### Search over pressure for a chosen lattice parameter c of Ga6AgIr (P-6m2)

At what pressure does the lattice parameter c of Ga6AgIr (P-6m2) come to 7.7983 Å within 0.0100 Å? I determined this with PET-OMAD-S calculations in UPET. The available runs cover 0, 2, 4 and 6 GPa and nothing in between.

At 0 GPa the result is 7.8872 Å. At this point the value was too high, and it is known that pressure usually shortens the lattice parameters. Following that, I tried 2 GPa, which gave 7.8233 Å.

The last step went the right way but not far enough, so I go further, to 4 GPa. It gives 7.7654 Å. No available setting hits the target of 7.7983 Å within the tolerance. It lies between the results of 2 GPa and 4 GPa, which are next to each other. Of these two, 2 GPa comes closest, giving 7.8233 Å. By a straight line between them, the target would be reached at about 2.9 GPa.